Aim: find which of 8 films with (010) faces reaches an ionisation energy of 4.802 eV, give or take 0.030 eV. Method PBE, program unnamed, one crystal at a time.

Earlier calculations give the following band gap for the candidates:

```
candidate         crystal structure             film  band gap (eV)
Cu2GeS3(010)                     Cc           17.0 Å            0.3
Ge2BiSbTe5(010)                  Cm           12.3 Å            0.6
Ba3P4(010)                     Fdd2           18.3 Å            0.5
ScTaO4(010)                    C2/c           16.2 Å            3.6
TaAlN2O(010)                     Cc            9.2 Å            1.3
GeSn(010)                    P2_1/m  8.8 Å, H-capped            0.5
Al2Ga3SbAs4(010)               Imm2            8.3 Å            0.8
Mg3Zn2O5(010)                  Immm            8.6 Å            2.4
```

Among films with (010) faces, a larger band gap has mostly gone with a higher ionisation energy in earlier results, so I let the band gap guide my choice. For Ge2BiSbTe5(010), the first candidate, the ionisation energy is 4.602 eV. Too low, so next a crystal with a larger band gap: Al2Ga3SbAs4(010), at 0.8 eV. It gives 4.812 eV. This crystal meets the target of 4.802 eV, and the search is over.